Search for the strain along [010] under uniaxial stress at which ZrO2 (Pca2_1) reaches a given volume per atom

At which strain along [010] under uniaxial stress does the volume per atom of ZrO2 (Pca2_1) reach 11.458 Å³, within 0.020 Å³? Calculations with PBE in VASP answer this. Each run must use one of the following settings: -3, -1.5, 0, +1.5 and +3 %.

At 0 %, the first calculation gives 11.612 Å³. The value is too high, and stretching a crystal usually gives it more volume. The next setting is therefore −1.5 %, with a result of 11.536 Å³.

A straight line through the last two runs reaches the target at about −3.0 %. The nearest available setting, −3 %, gives 11.461 Å³. The result lies within the tolerance of the target, and the search stops after three runs.